# Screening films with (110) faces by electron affinity

The question: which of 10 films with (110) faces has an electron affinity of 3.658 eV, within 0.100 eV? The electron affinity is calculated with r2SCAN in GPAW 26.7.0, for one candidate at a time.

The table shows the mean nearest-neighbour distance for every candidate, taken from earlier calculations.

```
candidate	crystal structure	film	mean nearest-neighbour distance (Å)
TiRhAs(110)	–	8 Å, As at the surface	2.4702
SrS(110)	rock salt	4.2 Å	2.8136
BAs(110)	zinc blende	11.8 Å	2.0446
BeS(110)	zinc blende	20.7 Å	2.0898
AlN(110)	zinc blende	7.7 Å	1.8398
CuBr(110)	zinc blende	6.1 Å	2.3810
CsCl(110)	CsCl type	11.2 Å	3.5421
Li2Se(110)	antifluorite	17.0 Å	2.5665
GaAs(110)	zinc blende	10.2 Å	2.4426
Al7As5N2(110)	–	14 Å, N at the surface	2.2338
```

Among films with (110) faces, a larger mean nearest-neighbour distance mostly goes with a smaller electron affinity. We use this to choose the next candidate. First up is Li2Se(110), with a result of 1.859 eV. The result is below the target. We move to BAs(110), with a smaller mean nearest-neighbour distance of 2.0446 Å. Its result is 4.891 eV. A straight line through the last two results puts the target at a mean nearest-neighbour distance of about 2.2568 Å. Of the candidates left, Al7As5N2(110) comes nearest, at 2.2338 Å, and it gave 4.431 eV. The last two results, joined by a straight line, point to a mean nearest-neighbour distance of roughly 2.5517 Å. Next: TiRhAs(110) (2.4702 Å), result 3.992 eV. The search ends here without a match. The results so far and the rule behind the search suggest that the wanted crystal should have a mean nearest-neighbour distance between 2.4702 Å and 2.5665 Å. None of the untried candidates falls in that range. The closest result was that of TiRhAs(110), at 3.992 eV.